# Target volume per atom of SiO2 (Fd-3m): scan over share of Si replaced by Sn

This search looked for the share of Si replaced by Sn at which SiO2 (Fd-3m) had a volume per atom of 24.35 Å³, within 0.60 Å³. All runs used MACE-MPA-0 in MACE 0.3.16. The available settings were 0, 25, 50, 75 and 100 %, and no runs were made at other values.

The first run, at 25 %, gave 19.75 Å³. This came out too low, but one run alone did not show the direction, so a second run followed at 0 %, giving 17.29 Å³.

A linear estimate from the last two runs put the target at about 72 %, so we ran at 75 %, the closest setting available. It gave 26.12 Å³. The last two runs, joined by a straight line, pointed to about 60 %. The next run was therefore made at 50 %, the nearest available setting, and gave 22.93 Å³. We found no available setting that gave 24.35 Å³ within the tolerance. The target fell between the results of the adjacent settings 50 % and 75 %, with 50 % the closer at 22.93 Å³. A linear estimate put the crossing near 61 %.